### Picking a crystal from crystals that contain sulfur by its effective hole mass

Which of 8 crystals that contain sulfur had an effective hole mass of 0.39 mₑ, within 0.03 mₑ? To find out, we calculated the effective hole mass of one candidate at a time, using MGGAC in VASP. All structures had been relaxed with r2SCAN before we ran the calculations described here.

The band gap of each candidate was already known from earlier calculations. We listed these values in the table below.

\begin{tabular}{lr}
\hline
candidate & band gap (eV) \\
\hline
Na2Al2SeS3 (C2) & 4.8 \\
ZnAg2SiS4 (Pmn2\_1) & 2.3 \\
ZnAlAsS (R3m) & 2.5 \\
Zn2AlAgSe2S2 (Fmm2) & 2.6 \\
Cd5Se4S (R3m) & 1.8 \\
Al2Au2SeS3 (C2) & 2.5 \\
CuInS2 (P-4m2) & 0.6 \\
Zn3Te2S (P3m1) & 1.4 \\
\hline
\end{tabular}

We used a trend seen in earlier results for crystals that contain sulfur: those with a larger band gap mostly had a larger effective hole mass. This guided which candidate we picked.

As the first candidate we took Zn2AlAgSe2S2. The result was 1.06 mₑ.

Too high. We moved to a crystal with a smaller band gap and chose Zn3Te2S, at 1.4 eV. Its result was 0.33 mₑ.

The last two results defined a straight line, which met the target at a band gap of about 1.5 eV. We chose Cd5Se4S (1.8 eV) as the closest match and obtained 0.39 mₑ.

This was the crystal we had been looking for, so the search stopped here.